**Tuning the strain normal to the plane of Hf2SiGeO8 (I-4) by biaxial strain in the (110) plane**

This memo records a search for the biaxial strain in the (110) plane at which Hf2SiGeO8 (I-4) reaches a strain normal to the plane of −1.042 %, give or take 0.200 %. All runs use PBEsol in VASP 6.6.1. For this check, calculations are possible at -2.4, -1.2, +1.2 and +2.4 % only, and I cannot add intermediate settings.

The first run, at +2.4 %, gives −1.838 %. Status: the value is too low. From physics, a crystal that is stretched in a plane usually gets thinner across it. I therefore ran −1.2 % next, which returned 1.050 %. The straight line through the last two results meets the target at about +1.4 %. At +1.2 %, the closest setting, the result is −0.954 %. That meets the target within tolerance. I ended the search after three runs.